The aim is to find the biaxial strain in the (11-20) plane at which the volume per atom of B2PN (R3m) reaches 8.882 Å³, within 0.020 Å³, using PBEsol calculations in VASP 6.6.1. Runs are possible only at the following settings: -0.8, 0, +0.8 and +1.6 %.

The search begins at 0 %, which gives 8.709 Å³. So far the result is too low. It is known that stretching a crystal usually gives it more volume. Following this, the search moves to +1.6 % and obtains 8.927 Å³. Since 0 % and +1.6 % bracket the target, +0.8 % is tried next and gives 8.820 Å³. The search ends without a setting that meets the tolerance. Results for the neighbouring settings +0.8 % and +1.6 % bracket 8.882 Å³, yet both miss it. Closest is +1.6 %, with 8.927 Å³, and linear interpolation places the target near +1.26 %.